Here 10 point defects in crystals that contain molybdenum are searched for a change in volume per atom of 4.4 %, within 0.2 %, with one candidate at a time calculated by PBE+D3(BJ) in GPAW.

Listed below is the distance to the site's neighbours of each candidate, taken from earlier calculations.

\begin{tabular}{lrrr}
\hline
candidate & crystal structure & defect & mean distance to neighbours (Å) \\
\hline
NbMoSe2S2 & P-6m2 & Bi-doped, cell of 24 atoms & 2.7801 \\
TiMoSe2S2 & P3m1 & Bi-doped, cell of 36 atoms & 2.8756 \\
W2Mo2SeS7 & P3m1 & Sb-doped, cell of 48 atoms & 2.7616 \\
MoTeS & P6\_3mc & 12.5\% N & 2.0008 \\
TaMoSe2S2 & P-6m2 & V-doped, cell of 24 atoms & 2.4833 \\
WMoSe4 & Pmma & P-doped, cell of 24 atoms & 2.4079 \\
WMoSe2S2 & Pm & 25\% Cl & 2.5272 \\
Mo2Se3S & P3m1 & I-doped, cell of 24 atoms & 2.7679 \\
VMoSe2S2 & P-6m2 & Sc-doped, +2.4\% biaxial strain in the (0001) plane, cell of 24 atoms & 2.5017 \\
W3MoSe3S5 & Cm & 10\% P & 2.4226 \\
\hline
\end{tabular}

Earlier results for point defects in crystals that contain molybdenum show that those with a larger distance to the site's neighbours mostly have a larger change in volume per atom, which guides the choice among these candidates.

To begin with, MoTeS with 12.5% N is calculated and yields -1.2 %. That is too low, so a crystal with a larger distance to the site's neighbours comes next: Sb-doped W2Mo2SeS7, whose distance to the site's neighbours is 2.7616 Å. It gives 1.2 %. Next, because the value is too low, comes Bi-doped NbMoSe2S2, whose distance to the site's neighbours of 2.7801 Å is larger. Its result is 4.3 %. So Bi-doped NbMoSe2S2, with 4.3 %, is the crystal sought, found after three runs.